**Search among crystals of three elements for a target maximum instantaneous d-shell moment**

This report covers a search among 12 crystals of three elements for a maximum instantaneous d-shell moment of 3.703 μB within 0.090 μB. Each candidate is calculated separately with PBEsol+DMFT in w2dynamics. Relaxation of the structures had been done separately with PBEsol. The calculations assume a paramagnet at 600 K. The candidates and their maximum lasting d-shell moments, as obtained in earlier calculations, are listed here.

```
candidate,structure,max. lasting moment of a d shell (μB)
FeCo2Si,Heusler,2.480
VCuO2,P6_3/mmc,0.736
SrMoO3,I4/mcm,0.452
CaMn2Sb2,P-3m1,3.578
Hf5NbC3,P31m,0.099
Mn2Al3Co,P4/mmm,2.206
Fe6Ge2B,P-62m,1.622
FeCN2,Cmcm,3.685
NbGe3O8,Cmmm,0.197
Nd2CuO4,I4/mmm,0.175
Ti2AlN,R-3m,0.099
Mn3Ge2Sn,P6/mmm,1.815
```

For crystals of three elements, earlier results link a larger maximum lasting d-shell moment to a mostly larger maximum instantaneous d-shell moment. The next candidate is chosen on that basis.

Mn3Ge2Sn is calculated first and gives 2.529 μB.

Below target. The next candidate, CaMn2Sb2, has a larger maximum lasting d-shell moment of 3.578 μB and returns 3.717 μB.

That matches the target of 3.703 μB, so this crystal is the one sought. The search is complete after two runs.